Searching crystals with the Heusler structure for a target Sommerfeld coefficient

Goal: among 12 crystals with the Heusler structure, one with a Sommerfeld coefficient of 11.442 mJ/(K²·mol of atoms), within 0.200 mJ/(K²·mol of atoms). Candidates run one by one with PBEsol+DMFT in w2dynamics 1.1.5 on the bands of Quantum ESPRESSO 7.5. All structures had been relaxed with r2SCAN before these calculations. DMFT describes the paramagnet at 600 K.

From earlier calculations, the candidates have the following quasiparticle mass enhancements.

| candidate | mass enhancement |
|---|---|
| TiTaRu2 | 1.148 |
| HfAlNi2 | 1.230 |
| Al2CoNi | 1.518 |
| VMn2Ga | 3.261 |
| TaCuRu2 | 1.131 |
| Al2CoIr | 1.426 |
| AlCuPd2 | 1.012 |
| CuPd2Sn | 1.013 |
| TaAlCo2 | 1.901 |
| TiTaW2 | 1.041 |
| NbAlCo2 | 2.068 |
| Al2NiAg | 1.076 |

The choice is guided by earlier results for crystals with the Heusler structure: where the quasiparticle mass enhancement is larger, the Sommerfeld coefficient is mostly larger.

Start with Al2NiAg. Its Sommerfeld coefficient is 0.579 mJ/(K²·mol of atoms).

The value lies below the target, and a candidate with a larger quasiparticle mass enhancement is taken: VMn2Ga (3.261), which gives 11.414 mJ/(K²·mol of atoms).

It is within tolerance, so this is the crystal sought.